KLaS2 (R-3m): share of K replaced by Cs required for a given band gap

Task: find the share of K replaced by Cs that brings the band gap of KLaS2 (R-3m) to 2.537 eV (tolerance 0.010 eV). Method: PBEsol, program: VASP. Only the following settings are available for calculation: 0, 33.3, 66.7 and 100 %.

At 66.7 %, the first run yields 2.428 eV. Since the value is below the target and one run gives no direction, the next run is at 0 %. The result is 2.535 eV. The result lies within the tolerance, and the search stops here, after two runs.